Density of W5Mo (Cmmm) as a function of strain along [100] under uniaxial stress

The task is to determine the strain along [100] under uniaxial stress at which the density of W5Mo (Cmmm) reaches 17.703 g/cm³, within 0.010 g/cm³. This is addressed by calculations with PBE in the unnamed code. Calculations are available only at the following settings: -3, -2, -1 and 0 %.

The first run, at 0 %, gives 17.468 g/cm³. The value so far is too low. Since stretching a crystal usually lowers its density, the next run uses −1 %, which gives 17.542 g/cm³. Using a linear estimate from the last two runs, the target lies at about −3.2 %. The nearest available setting, −3 %, gives 17.698 g/cm³. The result agrees with the target of 17.703 g/cm³ within the tolerance, so no further runs are needed.

The runs described above are listed below in the order in which they were made.

| strain (%) | density (g/cm³) |
|---|---|
| 0 | 17.468 |
| −1 | 17.542 |
| −3 | 17.698 |